Searching among crystals that contain calcium for a target band gap

We search among 13 crystals that contain calcium for a crystal with a band gap of 0.80 eV, within 0.10 eV. We calculate the band gap for one candidate at a time with PBEsol in GPAW. We list the formation energy of all candidates, taken from earlier calculations, in the table below.

```
candidate    structure  formation energy (eV/atom)
CaN2            I4/mmm                      −0.623
Ca4BiSbO          I4mm                      −1.620
Ba2CaReS6         I4/m                      −1.296
SrCaTi2O6         I4mm                      −3.201
Ca2MgS3          P-3m1                      −1.955
Ca2ScVO6          I4/m                      −3.001
CaSi2        CdI2 type                      −0.403
Ca3Ta4SnO14       R-3m                      −2.876
CaSO4            F-43m                      −2.160
CaCdMo2O8          I-4                      −2.176
CaLi3GaTe4       P-43m                      −0.714
SrCaScVO6          I-4                      −3.013
CaSi              Cmcm                      −0.580
```

The choice of candidates follows a trend seen in earlier results for crystals that contain calcium. In these, a higher formation energy usually comes with a smaller band gap.

The search begins with Ca3Ta4SnO14, which yields 1.24 eV. To bring the value down, we move to CaCdMo2O8, which has a higher formation energy (−2.176 eV/atom). Its result is 2.63 eV. The result for CaCdMo2O8 moves away from the target, against the rule of thumb, so the formation energy is not all that counts. We continue the search. To bring the value down, we move to CaLi3GaTe4, which has a higher formation energy (−0.714 eV/atom). Its result is 0.61 eV. Since the result is too low, the next candidate has a lower formation energy. Ba2CaReS6 (−1.296 eV/atom) gives 0.00 eV. Contrary to the rule of thumb, Ba2CaReS6 takes the value further from the target. The formation energy evidently does not decide the outcome alone, and the search goes on. To bring the value up, we move to Ca2MgS3, which has a lower formation energy (−1.955 eV/atom). Its result is 2.35 eV. A linear estimate from the last two results places the target near a formation energy of −1.520 eV/atom. The nearest remaining candidate, Ca4BiSbO with −1.620 eV/atom, yields 0.83 eV. This crystal fulfils the criterion, which concludes the search.